**Finding a crystal with a chosen effective electron mass among crystals that contain niobium**

Which of 12 crystals that contain niobium has an effective electron mass of 1.151 mₑ, within 0.050 mₑ? The effective electron mass is calculated with r2SCAN in VASP, one candidate at a time.

The table below lists the minimum direct gap for each candidate, taken from earlier calculations.

```
candidate              minimum direct gap (eV)
Sr2NbAlO6 (P4/mmm)                       1.436
CsNb2InO7 (P4/mmm)                       0.507
NbCuO3 (R3c)                             0.808
TaNb3Ga4O16 (C2)                         3.796
NbVO5 (Pmn2_1)                           2.275
Na3NbS4 (I-43m)                          2.128
Li2TaNbO6 (P4/m)                         2.850
NbGaPt (half-Heusler)                    0.740
NbPb2BiO6 (Amm2)                         2.175
NbAlSiGeO8 (I-4m2)                       4.171
TaNbIn2O8 (P2)                           4.057
NbGaO4 (C2/m)                            4.298
```

We can be guided by a trend seen before in crystals that contain niobium: those with a larger minimum direct gap mostly have a larger effective electron mass.

For the first candidate, Sr2NbAlO6, we obtain an effective electron mass of 0.434 mₑ.

Too low. We therefore choose Li2TaNbO6, whose minimum direct gap is larger (2.850 eV), and find 0.475 mₑ.

Since the value is too low, we look for a larger minimum direct gap. NbGaO4, at 4.298 eV, gives 1.765 mₑ.

A straight line through the last two results puts the target at a minimum direct gap of about 3.609 eV. Of the remaining crystals, TaNb3Ga4O16 comes nearest (3.796 eV), and it gives 1.111 mₑ.

This crystal meets the requirement, and we stop here after four runs.